# Finding the pressure that sets the mean nearest-neighbour distance of TaNbSi2 (R-3m)

At which pressure does the mean nearest-neighbour distance of TaNbSi2 (R-3m) reach 2.543 Å, within 0.003 Å? We answer this with r2SCAN calculations in VASP 6.6.1. The search is limited to 0, 4, 8 and 12 GPa. Runs at other settings are not possible.

A first calculation at 12 GPa returns 2.511 Å. The value so far is too low. Since pressure usually brings the atoms closer together, the next setting is 4 GPa. It gives 2.545 Å. That is close enough to 2.543 Å. The search stops after two runs.